Which of 14 crystals that contain magnesium has a Young's modulus of 94.75 GPa, within 2.00 GPa? We calculate the Young's modulus for one candidate at a time with PET-OMAD-S in UPET.

Earlier calculations give the volume per atom of each candidate:

```
candidate          volume per atom (Å³)
Mg3P2 (P-3m1)                    19.223
MgCdS2 (P3m1)                    23.638
Mg3CdO4 (Pm-3m)                  10.620
Mg8Te3Se4S (R-3m)                21.934
MgCd4Se4S (Imm2)                 26.971
Mg4Te2SeS (P1)                   28.450
Mg2Sb (I4/mmm)                   23.130
BaMg2P2 (P-3m1)                  24.554
Mg2AuRh (P4/mmm)                 15.647
Mg2WMoH4O10 (P1)                 11.813
MgPb3S4 (R-3m)                   23.553
SrMg2Sb2 (P-3m1)                 29.520
MgTe2 (Pa-3)                     28.551
Mg2AlIn3S8 (R-3m)                21.324
```

In crystals that contain magnesium, a larger volume per atom tends to come with a lower Young's modulus. Earlier results show this, and it steers the next pick.

Starting with Mg2Sb, we obtain 45.19 GPa. The value is too low. Next comes Mg2AuRh, whose volume per atom is smaller, at 15.647 Å³. It gives 94.81 GPa. This crystal fits. No further candidate is needed.